# Share of B replaced by Ga required for a target formation energy in CsBSe3 (P2_1/c)

This section determines the share of B replaced by Ga for which CsBSe3 (P2_1/c) has a formation energy of -0.69 eV/atom, with a tolerance of 0.01 eV/atom. The calculations were done with VASP at the PBE level. Permitted settings for the runs: 0, 25, 50, 75 and 100 %.

The search starts at 75 %, with a result of -0.75 eV/atom. This is below the target. Since one run does not show which direction to take, a second run is made at 25 %. It gives -0.64 eV/atom. A straight line through the last two points meets the target at about 48 %, so the next run is at 50 %, the nearest available setting. It gives -0.69 eV/atom. The result is within the tolerance, so no further runs are needed. Total: three runs.